## Matching a required ionisation energy within films that contain germanium

The ionisation energy of 13 films that contain germanium is calculated one candidate at a time, with r2SCAN in GPAW 26.7.0, until one reaches 6.0 eV within 0.2 eV.

Values of the band gap, taken from earlier calculations, are listed for all candidates.

```
candidate        crystal structure              film  band gap (eV)
Ge2SiN4(010)                P2_1/m             7.6 Å          1.329
Tl2CdGeTe4(100)              I-42m             8.3 Å          1.241
SiGe5(010)                    Imm2  18.2 Å, H-capped          0.884
Si4GeSn(11-20)                P3m1   6.1 Å, H-capped          1.682
SiGe3(010)                    Imm2  19.6 Å, H-capped          0.572
Cu2GeSe3(100)                 Imm2             4.0 Å          0.812
GeSnSeS(11-20)                 R3m             4.0 Å          1.358
GeSnO4(100)                P-42_1m             6.9 Å          2.373
Si2Ge(010)                    Imm2  11.7 Å, H-capped          1.179
Si3Ge2Sn(11-20)               P3m1   6.0 Å, H-capped          1.718
TiGeO4(001)                 P2_1/c             4.9 Å          2.843
GeSiC2(100)                  P-4m2   4.7 Å, H-capped          3.103
Al2Ge2O7(001)                 C2/c             9.1 Å          4.216
```

Within films that contain germanium, earlier results show band gap and ionisation energy mostly rising together, a larger band gap with a higher ionisation energy. This guides the search.

1. Al2Ge2O7(001) is calculated first and gives 8.3 eV.
2. The value lies above the target, so GeSnO4(100) is chosen for its smaller band gap, 2.373 eV. It yields 8.4 eV.
3. The rule of thumb fails for GeSnO4(100), whose result lies further from the target. The band gap is not the only factor. To bring the value down toward the target, a crystal with a smaller band gap is chosen next: Cu2GeSe3(100), at 0.812 eV, which gives 4.9 eV.
4. Following a linear estimate, the target should lie at a band gap of about 1.303 eV. No remaining crystal is closer to this than Ge2SiN4(010), at 1.329 eV. Its result is 6.1 eV.

This is within the tolerance, and the search stops at this crystal after four runs.